**Crystals that contain cadmium: a search by formation energy**

The candidates are 17 crystals that contain cadmium. The goal is a formation energy of -1.83 eV/atom, within 0.09 eV/atom. We calculate the formation energy of one candidate after another, with PBE+D3 in SIESTA. The volume per atom of every candidate is known from earlier calculations. Here they are.

| candidate | structure | volume per atom (Å³) |
|---|---|---|
| Cd3HgSeS3 | Pm | 26.274 |
| ZnCdSe2 | P-4m2 | 25.335 |
| CdHgTeS | R3m | 30.591 |
| MgZn2CdSi2O8 | C2/m | 10.415 |
| MgCd5Se4S2 | P3m1 | 26.759 |
| CdI2 | CdI2 type | 36.095 |
| Mg2ZnCd3O6 | Cm | 14.301 |
| Cd5Pb3Te8 | Cm | 34.968 |
| Zn5CdSeS5 | P3m1 | 20.809 |
| Cd2SnO4 | Pbam | 13.120 |
| Cd2SiO4 | Pbam | 11.066 |
| Ba3Sr2CdO6 | Pmmm | 18.727 |
| MgZnCd2S4 | P222_1 | 23.246 |
| ZnCd5Se4S2 | P3m1 | 26.112 |
| Cd5SnSe4S2 | P3m1 | 28.477 |
| MgZnCd2Te4 | P222_1 | 33.122 |
| Ca3CdF8 | Pm-3m | 13.770 |

Earlier results for crystals that contain cadmium show that a larger volume per atom mostly goes with a higher formation energy. We use this to choose.

The first candidate is MgZn2CdSi2O8. Its formation energy comes out as -2.11 eV/atom. Below the target. The next candidate, Cd2SnO4, has a larger volume per atom of 13.120 Å³. It gives -1.53 eV/atom. A straight line through the last two results puts the target at a volume per atom of about 11.721 Å³. Of those left, Cd2SiO4 comes nearest, with 11.066 Å³. It gives -1.87 eV/atom. This crystal fits. The search stops here.